**The lattice parameter a of SiGeO4 (Cmmm) as a function of pressure**

At what pressure is the lattice parameter a of SiGeO4 (Cmmm) equal to 6.052 Å, within 0.003 Å? We settle this with PBEsol calculations in Quantum ESPRESSO 7.5. Calculations can be done at 0, 1.5, 3 and 6 GPa and at no other settings.

We start at 6 GPa and get 6.015 Å. So far the result is too low. We know that pressure usually shortens the lattice parameters. That points us to 3 GPa, and this run gives 6.040 Å. The last two runs, joined by a straight line, point to roughly 1.6 GPa. We take 1.5 GPa, the nearest option, which gives 6.053 Å. That is within the tolerance, so the search ends here after three runs.